### Finding the pressure that gives MoSnTe4 (P2_1/m) its target lattice parameter b

This search fixes the pressure for which MoSnTe4 (P2_1/m) reaches a lattice parameter b of 3.67 Å, give or take 0.01 Å. Calculations: PBE+D3(BJ), the unnamed code. We can run the calculations only at 0, 1, 2 and 3 GPa.

At 0 GPa the calculation returns 3.72 Å.

The value so far is too high. Since pressure usually shortens the lattice parameters, the next run moves to 2 GPa, which gives 3.67 Å.

This meets the target of 3.67 Å, so no further runs are needed.